We look for the pressure at which TiAlBi2O6 (P4/mmm) has a volume per atom of 11.60 Å³ (to within 0.03 Å³), using PBE in the unnamed plane-wave code. Runs can be performed at 0, 3, 6 and 9 GPa, but not at any intermediate setting.

A first run at 0 GPa gives 11.78 Å³.

So far the value is too high. We know that pressure lowers the volume per atom, so the search continues with 3 GPa and obtains 11.59 Å³. This lies within the tolerance, which completes the search.